Which biaxial strain in the (001) plane gives AlAs (zinc blende) the wanted density

For AlAs (zinc blende), we vary the biaxial strain in the (001) plane and calculate the density with r2SCAN in GPAW until it meets 3.73 g/cm³, within 0.01 g/cm³. The available runs cover -3, -2, -1 and 0 % and no other settings.

At -3 %, the first calculation yields 3.81 g/cm³.

The current result is too high, and stretching a crystal usually lowers its density. The next run therefore uses -2 % and yields 3.77 g/cm³.

The last two runs, joined by a straight line, point to roughly -1.0 %. At -1 %, the nearest available setting, the result is 3.73 g/cm³.

The result matches the target of 3.73 g/cm³ within the tolerance, and the search stops after three runs.